This search determined the pressure at which the density of In2Cu (CdI2 type) equalled 8.166 g/cm³ within 0.020 g/cm³, using PBE+D3(BJ) in CP2K 2026.2. The available settings were limited to 0, 1, 2 and 4 GPa, and no runs were made at other values.

The first run, at 0 GPa, gave 7.905 g/cm³. The value so far was too low. Since pressure raises the density, the next run used 1 GPa, which gave 8.036 g/cm³. A straight line through the last two runs reached the target at about 2.0 GPa. The nearest available setting, 2 GPa, gave 8.167 g/cm³. The target of 8.166 g/cm³ was thereby met within the tolerance, and the search ended after three runs.